The mean nearest-neighbour distance of Na2O (antifluorite) is to be brought to 2.389 Å, within 0.001 Å, by adjusting the strain along [001] under uniaxial stress. All runs use PBEsol in SIESTA. The runs were restricted to -3, -2, -1 and 0 %, and no other settings can be evaluated.

The run at 0 % returns 2.404 Å. At this stage the result is too high. It is known that stretching a crystal usually moves its atoms apart. The search therefore moves to −2 %, where the value is 2.393 Å. A straight line through the last two runs reaches the target at about −2.7 %. The nearest available setting, −3 %, gives 2.388 Å. This meets the target within the tolerance. The search concludes after three runs.